We sought to identify which of 11 crystals of four elements has an effective hole mass of 1.822 mₑ, to within 0.070 mₑ, by calculating the effective hole mass of one candidate at a time with rev-vdW-DF2 in CP2K. The structures were not relaxed in this step but had already been optimised with PBE.

Prior calculations have established the band gap of all the candidates, and we summarise them as follows.

```
candidate    structure  band gap (eV)
Sc3Al4InN8        R-3m            1.4
SiSbAsO7          P6_3            2.1
Li2TaNbO6           R3            4.1
Al12SbAsP10       Amm2            1.0
Y3ZnTlAs4        P-43m            0.9
Y2AlBN4             Cm            1.8
AlGa2BN4            Cm            2.6
Al3GaAs3N           Cm            0.6
Sr2TiSnO6         P4/m            2.3
TiAg2WS6            R3            0.3
Al2Ga2As3N          C2            0.3
```

Earlier data for crystals of four elements suggest that the band gap and the effective hole mass vary together: where the band gap is larger, the effective hole mass is mostly larger as well. The choice of candidates followed this pattern.

1. The search started with Al12SbAsP10, yielding 0.399 mₑ.
2. With the result below the target, the search moved to AlGa2BN4, whose band gap is larger at 2.6 eV, and obtained 0.628 mₑ.
3. The result lies below the target. The next candidate, Li2TaNbO6, has a larger band gap (4.1 eV) and gave 1.844 mₑ.

As the value lies within the tolerance, this is the crystal sought, found after three runs.